### Ir (fcc) and the pressure needed for a target shear modulus

We look for the pressure that brings the shear modulus of Ir (fcc) to 286.23 GPa, within 1.00 GPa, using PET-OMAD-S calculations in UPET 0.3.1. Only the settings 0, 4, 8 and 12 GPa are available for calculation.

The first run, at 0 GPa, gives 260.10 GPa. The search starts at an extreme setting, and the value there is too low. That leaves only one direction to go. Setting 8 GPa comes next and yields 278.15 GPa.

A linear estimate places the target around 11.6 GPa. We take the nearest setting, 12 GPa, and obtain 285.60 GPa. This one is within the tolerance, and the search finishes.

The table below lists every run described above, in the order we carried them out.

```
pressure (GPa)	shear modulus (GPa)
0	260.10
8	278.15
12	285.60
```